# Elastic constant C12 across crystals of two elements: locating a wanted value

We look for a crystal among 9 crystals of two elements with an elastic constant C12 of 51 GPa, to within 3 GPa. Each candidate is calculated separately, using r2SCAN+rVV10 in VASP 6.6.1.

The following table gives the volume per atom for each candidate, as obtained in earlier calculations.

| candidate | structure | volume per atom (Å³) |
|---|---|---|
| WSe3 | P4/nmm | 33.48 |
| AlCo | CsCl type | 11.16 |
| Nb3Pt | Pm-3n | 17.41 |
| ZrN | rock salt | 12.01 |
| Al2Ru | antifluorite | 16.36 |
| VN | rock salt | 8.64 |
| MoB2 | P6/mmm | 8.73 |
| PbBr2 | P3m1 | 35.22 |
| CdSe | zinc blende | 28.58 |

In earlier results for crystals of two elements, the elastic constant C12 has mostly been lower where the volume per atom is larger, so the volume per atom serves as a guide for picking candidates.

1. We start with MoB2, which gives 134 GPa.
2. That is too high, so the next candidate has a larger volume per atom: Nb3Pt, with 17.41 Å³. It gives 127 GPa.
3. Too high, so we choose a larger volume per atom. The next candidate is WSe3 (33.48 Å³), which gives 49 GPa.

Its result is within the tolerance, so the search stops here with this crystal as the answer.